## Determination of the pressure at which ScV3As5 (P-62m) attains a prescribed volume per atom

This problem asks for the pressure that brings the volume per atom of ScV3As5 (P-62m) to 22.1 Å³, within 0.1 Å³. Each run is a PBEsol calculation in Quantum ESPRESSO. Runs are possible at 0, 2, 4 and 6 GPa, and at no intermediate or other setting.

At 6 GPa, the first calculation yields 21.1 Å³. The current value is too low. It is known that pressure lowers the volume per atom, so the search continues with 4 GPa, which yields 21.6 Å³. The straight line through the two most recent results meets the target at roughly 2.0 GPa. At 2 GPa, the nearest setting available, the result is 22.1 Å³. The target is thus met within the tolerance, and the search concludes after three runs.